The question is at which strain along [100] under uniaxial stress the volume per atom of BaFe2S4 (I4/m) equals 22.256 Å³, to within 0.010 Å³. It is answered by PBE calculations carried out in VASP. Runs are available only at the following settings: -2, -1, 0, +1 and +2 %.

Starting at 0 %, the result is 22.101 Å³.

Because stretching a crystal usually gives it more volume, and the value obtained so far is too low, the search moves to +2 %. This run gives 22.262 Å³.

At +2 %, with 22.262 Å³, the condition is fulfilled, and the search ends after two runs.

The exact target value of 22.256 Å³ lies at about +1.93 %, according to interpolation between runs.